Finding a crystal with a chosen minimum direct gap among crystals of space group P4mm

We look for a minimum direct gap of 0.53 eV, within 0.06 eV, among 12 crystals of space group P4mm. The candidates are calculated one after the other with rev-vdW-DF2, run in VASP.

Earlier calculations provide a useful starting point. The table lists the volume per atom of every candidate.

| candidate | volume per atom (Å³) |
|---|---|
| Zn2Ge3Pb3O8 | 16.7 |
| ScBiO3 | 14.5 |
| Mg2CdGeO4 | 12.9 |
| MgZnSnO3 | 16.3 |
| GaTlO2 | 18.2 |
| TiGeO3 | 12.6 |
| CdGeO2 | 14.4 |
| LiAsO2 | 12.2 |
| MgSn5S6 | 24.9 |
| Mg2CdPbO4 | 15.3 |
| Mg3CdS4 | 26.2 |
| ZnGe2O3 | 14.9 |

We can make use of earlier results for crystals of space group P4mm. In those, the volume per atom and the minimum direct gap mostly move in opposite directions, so a larger volume per atom points to a smaller minimum direct gap.

1. We begin with ZnGe2O3. Its minimum direct gap comes out as 1.48 eV.
2. The value is above the target. We therefore choose GaTlO2, which has a larger volume per atom of 18.2 Å³, and obtain 1.45 eV.
3. We are above the target, so the next crystal should have a larger volume per atom. MgSn5S6 fits, with 24.9 Å³, and gives 0.59 eV.

MgSn5S6 gives 0.59 eV, and the target is met. In all, three runs were needed.